We used VASP with r2SCAN to work out which share of Cs replaced by Rb gave Cs2LiInCl6 (R-3m) a mean nearest-neighbour distance of 2.7467 Å, allowing 0.0020 Å either way. Only the settings 0, 25, 50, 75 and 100 % are admissible for the calculations.

We opened with a run at 75 %. It returned 2.7388 Å. Since the result was too low and one run said nothing about the direction, the next run went at 25 %. It came out at 2.7548 Å. The linear estimate from the last two runs put the target at about 50 %, so we went to 50 %, the nearest available setting. That gave 2.7471 Å. So we had hit the target within the tolerance and stopped.

The runs we described are gathered here in the order in which we carried them out.

| share replaced (%) | mean nearest-neighbour distance (Å) |
|---|---|
| 75 | 2.7388 |
| 25 | 2.7548 |
| 50 | 2.7471 |